Using AM05 as run in VASP, calculations are performed for SiO2 (P3_221) at several values of the strain along [1-100] under uniaxial stress until its minimum direct gap lies within 0.01 eV of 6.09 eV. The calculations are possible at the settings 0, +1, +2 and +3 % and at no others.

Starting at 0 %, the calculation returns 6.12 eV. With the first run at an extreme setting and its value too high, all remaining choices lay on one side. Of these, +1 % was taken next. Its result was 6.10 eV. The value now agrees with the target of 6.09 eV within the tolerance, and the search is complete after two runs.